### Effect of biaxial strain in the (001) plane on the density of AlGa3P4 (Amm2)

The question is at which biaxial strain in the (001) plane the density of AlGa3P4 (Amm2) reaches 3.614 g/cm³, within 0.008 g/cm³. We answer it with PW91 calculations in GPAW 26.7.0. Only the settings -2, -1, 0, +1 and +2 % can be used here, so any value in between has to be judged from these runs.

We start at 0 %. This gives 3.535 g/cm³.
The current value is too low, and stretching a crystal usually lowers its density. This points to -2 % as the next setting. The run gives 3.614 g/cm³.
That meets the target within the tolerance, which ends the search after two runs.